**Target volume per atom of TiCoNi2Ge4 (Pm) and the biaxial strain in the (100) plane that yields it**

The aim is to find the biaxial strain in the (100) plane that brings the volume per atom of TiCoNi2Ge4 (Pm) to 14.189 Å³, within 0.010 Å³. We answer this with PBEsol in VASP 6.6.1. The available settings are limited to 0, +1, +2 and +3 %.

The search begins at +1 %, which gives 14.113 Å³. We know that stretching a crystal usually gives it more volume. As the present value is too low, the search continues with +3 % and obtains 14.280 Å³.

A straight line through the last two runs reaches the target at about +1.9 %. The nearest available setting is +2 %, which gives 14.193 Å³. The result meets the target of 14.189 Å³ within the tolerance, so the search stops after three runs.